For CeNiSn (P6_3/mmc), the goal is a density of 8.08 g/cm³ within 0.01 g/cm³, and r2SCAN calculations in VASP are used to find the pressure that achieves it. Runs were possible at 0, 0.5, 1 and 1.5 GPa and at no other settings, which limits the question to these points.

The search opens with a run at 1.5 GPa, which gives 8.14 g/cm³. The value so far was too high. Because pressure raises the density, the next run used 0.5 GPa, which gave 8.04 g/cm³. Drawing a straight line through the last two results places the target near 0.90 GPa. The run at 1 GPa, the nearest possible setting, gives 8.09 g/cm³. This meets the target of 8.08 g/cm³ within the tolerance, and the search stops.

The following table summarizes each of the runs described above, listed in the order they were made.

```
pressure (GPa)  density (g/cm³)
1.5                        8.14
0.5                        8.04
1                          8.09
```